**Looking through crystals that contain aluminium for the right formation energy**

Which of the 9 crystals that contain aluminium has a formation energy of -2.3191 eV/atom, give or take 0.1000 eV/atom? I checked one candidate at a time with revPBE+D3(BJ) calculations in SIESTA 5.4.2.

Each candidate's mean atomic mass was known in advance:

| candidate | mean atomic mass (u) |
|---|---|
| Al3AsP2 (P3m1) | 36 |
| Al2SeS (P-3m1) | 41 |
| Al3InO6 (R3) | 29 |
| Al2In2Sb2AsP (Pm) | 79 |
| AlInO3 (R3c) | 38 |
| AlInSbAs (Pm) | 85 |
| AlIn3O6 (R3) | 47 |
| Al2O3 (R-3c) | 20 |
| Al8Te2Se3S3 (P3m1) | 50 |

Among crystals that contain aluminium, a higher mean atomic mass has mostly gone with a higher formation energy in earlier results. That steered which candidate I picked next.

1. AlIn3O6 came first and gave -1.8907 eV/atom.
2. Since the result was too high, I moved to a crystal with a lower mean atomic mass, AlInO3 (38 u), and got -2.2686 eV/atom.

Since this is within the tolerance, this crystal is the answer, found after two runs.